# Screening films with (010) faces for a target minimum direct gap

The aim of this numerical experiment is to find, among 11 films with (010) faces, one whose minimum direct gap is 3.849 eV within 0.080 eV. The minimum direct gap is calculated with PBEsol in the unnamed code, one candidate at a time.

The table below gives, for each candidate, the mean nearest-neighbour distance obtained in earlier calculations.

```
candidate	crystal structure	film	mean nearest-neighbour distance (Å)
K2BiSbTe4(010)	C2/m	8.9 Å	3.02
ZnCd2Hg2S5(010)	Cm	8.1 Å	2.40
AlAsN2O(010)	Cc	5.8 Å	1.72
SiO2(010)	Pna2_1	14.1 Å	1.60
Bi2Se3(010)	Pnma	8.2 Å	2.71
SnPb4Se5(010)	R-3m	8.6 Å	2.83
TaNbO5(010)	P2_1/m	7.7 Å	1.86
MgZnO2(010)	C2/m	6.0 Å	1.99
Li3Al2GaO6(010)	C2/m	4.3 Å	1.86
Al2GaIn3N6(010)	Cm	14.9 Å	1.94
CdGeN2(010)	Pna2_1	3.4 Å	1.86
```

Earlier results for films with (010) faces show that those with a larger mean nearest-neighbour distance mostly have a smaller minimum direct gap, and this guides the choice of the next candidate. The search starts with CdGeN2(010), whose minimum direct gap is calculated to be 1.602 eV. Because the last result is too low, we move to SiO2(010), whose mean nearest-neighbour distance of 1.60 Å is smaller. The calculation yields 3.847 eV. That agrees with the target of 3.849 eV closely enough, so this is the crystal in question, and the search stops.